The question here is which of 12 crystals that contain palladium reaches a Fermi velocity of 2.277 ×10⁵ m/s, give or take 0.300 ×10⁵ m/s. We calculated the Fermi velocity one candidate at a time, using PBEsol in VASP 6.6.1.

Here are the mean nearest-neighbour distances of all the candidates, as found in earlier calculations.

<table>
<tr><th>candidate</th><th>structure</th><th>mean nearest-neighbour distance (Å)</th></tr>
<tr><td>LiPd2Sn</td><td>Heusler</td><td>2.708</td></tr>
<tr><td>Ag2PdSn</td><td>F-43m</td><td>2.815</td></tr>
<tr><td>PdPtSbAs</td><td>P3m1</td><td>2.657</td></tr>
<tr><td>PdSe</td><td>wurtzite</td><td>2.425</td></tr>
<tr><td>AgPd2Sn</td><td>P4/mmm</td><td>2.810</td></tr>
<tr><td>ZnPd3</td><td>Cmmm</td><td>2.688</td></tr>
<tr><td>Mn3Pd</td><td>Cu3Au type</td><td>2.529</td></tr>
<tr><td>CoNi2Pd</td><td>F-43m</td><td>2.478</td></tr>
<tr><td>MgPdO2</td><td>R-3m</td><td>2.135</td></tr>
<tr><td>Zn3Pd</td><td>P-6m2</td><td>2.623</td></tr>
<tr><td>MgZn2Pd</td><td>Heusler</td><td>2.674</td></tr>
<tr><td>Hf2Pd</td><td>I4/mmm</td><td>2.846</td></tr>
</table>

For crystals that contain palladium, a larger mean nearest-neighbour distance usually goes along with a higher Fermi velocity, based on earlier results. This helped us choose the next candidate.

The first candidate is Mn3Pd, and its Fermi velocity comes out as 3.196 ×10⁵ m/s.

This is higher than we want, so we went to CoNi2Pd, whose mean nearest-neighbour distance of 2.478 Å is smaller. We get 2.112 ×10⁵ m/s.

This matches 2.277 ×10⁵ m/s within the tolerance, so the search is over.